The task is to find, among 10 crystals of space group C2, a crystal with a formation energy of -2.7544 eV/atom, within 0.1000 eV/atom. Candidates are calculated one after another with r2SCAN in the unnamed plane-wave code.

Earlier calculations give the volume per atom for each candidate, as shown below.

| candidate | volume per atom (Å³) |
|---|---|
| Au4N3Cl3 | 18.6 |
| Al2GaAg3Se6 | 24.7 |
| CdSi2SnO7 | 11.9 |
| ZnSi2SnO7 | 11.3 |
| Ga3InB2P6 | 17.7 |
| TiTaSi2Ge2 | 15.1 |
| MgSi2SnO7 | 11.3 |
| Zr3Hf2VN6 | 11.4 |
| Sc2BiSbS4 | 24.3 |
| Au9HgSn2 | 18.8 |

Among crystals of space group C2, a larger volume per atom has mostly been found together with a higher formation energy in earlier results. The search makes use of this. The calculation for CdSi2SnO7, the first candidate, yields -2.4073 eV/atom. Since the value lies above the target, MgSi2SnO7 follows, with its smaller volume per atom of 11.3 Å³. It yields -2.7138 eV/atom. This agrees with the target of -2.7544 eV/atom within the tolerance, which identifies the crystal sought after two runs.